Screening crystals of space group I-42m for a target maximum zone-centre phonon frequency without LO shift

Among 11 crystals of space group I-42m, which one has a maximum zone-centre phonon frequency without LO shift of 260 cm⁻¹? The tolerance is 20 cm⁻¹. Candidates are calculated one after another with SevenNet-l3i5+D3(BJ) in SevenNet 0.13.0.

Earlier calculations give the volume per atom for every candidate. The following table lists them.

```
candidate   volume per atom (Å³)
CdAg2GeSe4                 26.20
NaLaHf2O6                  13.26
YScAl2O6                    9.74
NaLaTi2O6                  11.53
NaLaZr2O6                  13.73
ScAl2BiO6                  10.01
CdAu2GeSe4                 26.36
Zr3HfO8                    11.38
CdCu2GeSe4                 22.89
ZnAg2SnS4                  22.65
LuY2ScO6                   14.09
```

The choice of candidates follows a trend seen in earlier results for crystals of space group I-42m. In these, a larger volume per atom usually comes with a lower maximum zone-centre phonon frequency without LO shift. We start with CdAu2GeSe4. The calculation gives 216 cm⁻¹. The target is higher than this result. A candidate with a smaller volume per atom is therefore chosen. CdAg2GeSe4, at 26.20 Å³, gives 260 cm⁻¹. This is the crystal that was looked for. No further candidates need to be checked.